For TiHgO3 (R-3c), the strain along [1-100] under uniaxial stress was sought at which the minimum direct gap equalled 1.333 eV to within 0.004 eV. The minimum direct gap was calculated with PBEsol using Quantum ESPRESSO. No settings other than -2, -1, 0, +1 and +2 % could be used for the runs.

The search began at 0 %, where the result was 1.390 eV. The result exceeded the target. With only one run, the direction of change was not yet known, so a further run was made at +2 %, which gave 1.331 eV. The value was within the tolerance, so the search concluded after two runs.